For CrReS6 (P4/m), the question is which pressure gives a lattice parameter a of 5.7500 Å within 0.0100 Å. Each run is a PBEsol calculation in the unnamed plane-wave code. The answer is limited to the computed settings, which are 0, 5, 10 and 20 GPa.

First run: 0 GPa, giving 5.8193 Å. So far the value is too high. It is known that pressure usually shortens the lattice parameters. Accordingly 10 GPa is tried next and yields 5.6841 Å. The last two results, joined by a straight line, point to about 5.1 GPa. At 5 GPa, the nearest setting, the result is 5.7459 Å. The result lies within the tolerance, and the search stops here.